### Search among films that contain carbon for a target electron affinity

Target: an electron affinity of 3.78 eV, within 0.04 eV. Candidates: 9 films that contain carbon. Each is calculated in turn with r2SCAN in VASP 6.6.1. Before these calculations, all structures had been relaxed with PBEsol. The table below gives the band gap of every candidate. These values come from earlier calculations.

| candidate | crystal structure | film | band gap (eV) |
|---|---|---|---|
| TaSi3C4(11-20) | P3m1 | 6.3 Å | 0.62 |
| Si3Sn2C(100) | Imm2 | 11.2 Å | 0.21 |
| Si3C(100) | Pmn2_1 | 6.7 Å | 0.21 |
| Al2CS(11-20) | R3m | 6.9 Å | 1.40 |
| VAlC2(11-20) | R3m | 9.8 Å | 0.89 |
| CO2(0001) | P3_121 | 6.1 Å | 5.72 |
| BaCSNCl(010) | P2_1/m | 6.9 Å | 4.28 |
| Si3GeC2(100) | Imm2 | 8.0 Å | 0.37 |
| NbSiC2(11-20) | P6_3mc | 6.4 Å | 0.67 |

For films that contain carbon, earlier results indicate that the electron affinity is mostly smaller where the band gap is larger. The search uses this to decide which candidate to try.

Run 1 is Si3C(100). Its electron affinity comes out as 4.63 eV.

The result is above the target. Al2CS(11-20) has a larger band gap (1.40 eV) and is tried next. It gives 3.59 eV.

A straight line through the last two points meets the target near a band gap of 1.18 eV. Among those left, VAlC2(11-20) is nearest with 0.89 eV. Its result is 3.79 eV.

That matches 3.78 eV. Search done after three runs.